Setting the strain along [0001] under uniaxial stress for a target volume per atom in AuPdSn2 (P-3m1)

We look for the strain along [0001] under uniaxial stress that gives AuPdSn2 (P-3m1) a volume per atom of 22.074 Å³, within 0.010 Å³, using PBE calculations in GPAW 26.7.0. The available runs cover -1, 0, +1 and +2 % and nothing in between.

At 0 %, the first calculation yields 22.008 Å³.

It is known that stretching a crystal usually gives it more volume. With the current value too low, the search moves to +1 % and obtains 22.073 Å³. With the target reached within the tolerance, no further runs are needed. In total the search took two runs.